**Tuning of the density of VO (I4/mmm) by pressure**

For VO (I4/mmm), the pressure giving a density of 5.806 g/cm³ within 0.010 g/cm³ is located with PBE calculations in VASP 6.6.1. The settings available for runs are limited to 0, 2, 4 and 8 GPa.

The calculation at 0 GPa yields 5.686 g/cm³.

It is known that pressure raises the density. With the current value too low, 4 GPa was therefore chosen next, and 5.809 g/cm³ was obtained. With this, 5.806 g/cm³ is matched within the tolerance after two runs, and the search is closed.